The target is an elastic constant C44 of 20 GPa, within 4 GPa, among 12 crystals of space group P4/mmm. Calculations with PBE in VASP were done for one candidate at a time. Values of the mean nearest-neighbour distance from earlier calculations are available for all the candidates and are listed in the table.

```
candidate   mean nearest-neighbour distance (Å)
YAlN2                                     2.295
Mg2CdSbCl3                                2.760
Mg2CdAsCl3                                2.665
LiInS                                     2.559
HfVN2                                     2.191
MgZnTe2                                   2.934
AlGeAsSe                                  2.713
Hf2NiRu                                   2.775
TaRuC2                                    2.199
NbAl                                      2.825
Mg2CdPCl3                                 2.619
Ba2NbAlO6                                 2.152
```

In earlier results for crystals of space group P4/mmm, the mean nearest-neighbour distance and the elastic constant C44 mostly move in opposite directions, with a larger mean nearest-neighbour distance going with a lower elastic constant C44, and this guided the choice. I began with HfVN2, which gives 116 GPa. As this is too high, a crystal with a larger mean nearest-neighbour distance was needed, and Hf2NiRu, at 2.775 Å, gives 61 GPa. The value is above the target, so the next candidate has a larger mean nearest-neighbour distance. This is MgZnTe2 (2.934 Å), which gives 18 GPa. This is close enough to 20 GPa to meet the tolerance, so this crystal is the one that was wanted.